**Screening crystals of space group Pm for a chosen net spin moment per atom**

Among 12 crystals of space group Pm, I want the one whose net spin moment per atom comes to 0.42 μB within 0.04 μB. The net spin moment per atom is calculated with PBEsol in GPAW 26.7.0, candidate by candidate. The density of states near the Fermi level of every candidate is known from earlier calculations. I list them here.

| candidate | DOS within 0.2 eV of the Fermi level (states/eV per atom) |
|---|---|
| Fe3Pt5 | 0.90 |
| CoRu3Si2Ge2 | 0.67 |
| Fe2Co2BC | 0.85 |
| Co2Pd3Pt2Si | 0.94 |
| MnFe2NiB4 | 0.46 |
| Fe3Ni5 | 1.01 |
| MnFe3NiPt | 1.26 |
| Fe3NiCuPt | 0.88 |
| Fe3Pd5 | 0.82 |
| Fe3CoB4 | 0.71 |
| CdCo3O4 | 0.75 |
| Co6NiPd | 1.10 |

My choice follows earlier results for crystals of space group Pm, in which a higher density of states near the Fermi level mostly came with a larger net spin moment per atom.

Run 1 is CoRu3Si2Ge2, giving 0.07 μB. Since the value is too low, I pick Fe3Pd5, whose density of states near the Fermi level is higher at 0.82 states/eV per atom. Result: 1.28 μB. Linear estimate: a density of states near the Fermi level of about 0.71 states/eV per atom. Among the remaining crystals Fe3CoB4 comes closest at 0.71 states/eV per atom. It gives 0.41 μB. That is the one. I stop here.